Finding the biaxial strain in the (111) plane that gives GaAl3As4 (P-43m) a chosen band gap

The task: find the biaxial strain in the (111) plane at which GaAl3As4 (P-43m) has a band gap of 1.349 eV, to within 0.040 eV. We compute with HSE06 in VASP. The structures come from a prior relaxation with PBE. The set of possible settings consists of 0, +1.5, +3 and +4.5 % and nothing in between.

The search begins at 0 %, which gives 1.827 eV. The run at the extreme setting returns a value above the target. This leaves settings on one side only, and the next candidate there is +1.5 %. It yields 1.628 eV. The linear estimate from the last two runs points to about +3.6 %. We run at +3 %, the closest available setting, and obtain 1.423 eV. Still short of the target, we step further to +4.5 %, which returns 1.217 eV. The target 1.349 eV lies between the results for +3 % and +4.5 %, which are neighbouring settings, but neither result falls within the tolerance. The closest is +3 %, with 1.423 eV. A straight line between the two results reaches the target at about +3.5 %.